The question is which of 11 crystals that contain bromine has a formation energy of -1.784 eV/atom, within 0.050 eV/atom. Candidates were calculated one after another with PBE using Quantum ESPRESSO.

The mean nearest-neighbour distance of each candidate, as known from earlier calculations, is listed in the following table.

\begin{tabular}{lrr}
\hline
candidate & structure & mean nearest-neighbour distance (Å) \\
\hline
Cu5Br4Cl & I4/mmm & 2.585 \\
RbAu2Br3 & Cmcm & 2.821 \\
SrCaBrCl3 & R3m & 2.985 \\
Rb4CuAsBr3 & P-6m2 & 3.186 \\
NiH4BrClO2 & Cm & 1.419 \\
LaTeBr & Pnma & 3.192 \\
NaBiBr2F2 & P4mm & 2.670 \\
PbSbBrO2 & I4mm & 2.474 \\
CsPbBrCl2 & P4/mmm & 3.131 \\
Tl12Br8NF & P4/m & 2.939 \\
La2Te2BrCl & P2\_1/c & 3.146 \\
\hline
\end{tabular}

Earlier results for crystals that contain bromine show that those with a larger mean nearest-neighbour distance mostly have a lower formation energy. This relation was used to guide the choice of candidates.

The first candidate is PbSbBrO2, whose formation energy was calculated as -1.182 eV/atom. This result is too high, so a candidate with a larger mean nearest-neighbour distance was taken next: Tl12Br8NF, with a mean nearest-neighbour distance of 2.939 Å. It gave -0.735 eV/atom. The result for Tl12Br8NF moved away from the target, contrary to the rule of thumb, so the mean nearest-neighbour distance does not alone determine the outcome. The search was continued. A crystal with a larger mean nearest-neighbour distance was needed after this high value, and LaTeBr, at 3.192 Å, was calculated, giving -1.817 eV/atom. This crystal is thus the one that was looked for, and no further candidates were calculated.